Which of the crystals that contain copper reaches the wanted mean nearest-neighbour distance

The aim here is to find which of 10 crystals that contain copper has a mean nearest-neighbour distance of 1.985 Å within 0.030 Å, calculating the mean nearest-neighbour distance with vdW-DF-C09 in SIESTA 5.4.2 for one candidate at a time. The mean atomic mass, already known for each candidate, is listed in the following table.

| candidate | structure | mean atomic mass (u) |
|---|---|---|
| LaCu | CsCl type | 101.23 |
| Cu2PdH2 | I4/mmm | 47.11 |
| CoCu3 | P4/mmm | 62.39 |
| SrCu2O2 | I4_1/amd | 49.34 |
| Al3Cu2Ag | Fmm2 | 52.65 |
| CaCu2O2 | I4_1/amd | 39.83 |
| BaCu2O2 | I4_1/amd | 59.28 |
| Al2Cu | I4/mmm | 39.17 |
| CoCuSnBi | P3m1 | 112.54 |
| In2NiCuAg4 | Pmm2 | 97.92 |

Among crystals that contain copper, a higher mean atomic mass has mostly gone along with a larger mean nearest-neighbour distance in earlier results, which served as a guide in this search.

For In2NiCuAg4, the first candidate, the calculated mean nearest-neighbour distance is 2.786 Å.

Being too high, the result leads to Cu2PdH2, a candidate with a lower mean atomic mass of 47.11 u. Its calculation gives 1.796 Å.

Drawing a straight line through the last two points gives a mean atomic mass of roughly 56.81 u for the target, and the nearest remaining candidate, BaCu2O2 (59.28 u), yields 1.993 Å.

This is the crystal that was sought, and the search ends here.